Which of 9 films that contain selenium has an electron affinity of 3.963 eV, within 0.040 eV? The electron affinity is calculated for one candidate at a time with PBEsol in GPAW 26.7.0. The crystal structures were relaxed with LDA before these calculations. Earlier calculations give the following values of band gap for the candidates.

| candidate | crystal structure | film | band gap (eV) |
|---|---|---|---|
| Cd2TeSe(11-20) | P3m1 | 11.0 Å | 1.31 |
| CdPbTeSe(11-20) | R3m | 6.4 Å | 1.63 |
| SiSe2O6(010) | P2_1/c | 6.5 Å | 2.53 |
| ZnCd2Te2Se(010) | Imm2 | 6.5 Å | 1.16 |
| Sc2SeS2(100) | I-4m2 | 7.6 Å | 0.44 |
| ZnHg2Te2Se(010) | – | 13 Å, Se at the surface | 0.50 |
| GaCu2BSe4(100) | I-4 | 13.3 Å | 0.28 |
| Ge2Sb2Se5(010) | Cm | 11.2 Å | 0.47 |
| GaTlSe2(100) | I4/mcm | 11.7 Å | 0.51 |

For films that contain selenium, earlier results point to a trend: a larger band gap mostly comes with a smaller electron affinity. The choice of candidates follows it. For Sc2SeS2(100), the first candidate, the result is 5.251 eV. Too high. Moving to a larger band gap, the next choice is CdPbTeSe(11-20) (1.63 eV), which yields 3.239 eV. A straight line through the last two results puts the target at a band gap of about 1.20 eV. Of the candidates left, ZnCd2Te2Se(010) comes nearest (1.16 eV), and it gives 3.943 eV. This is the crystal that was looked for, and the search ends here.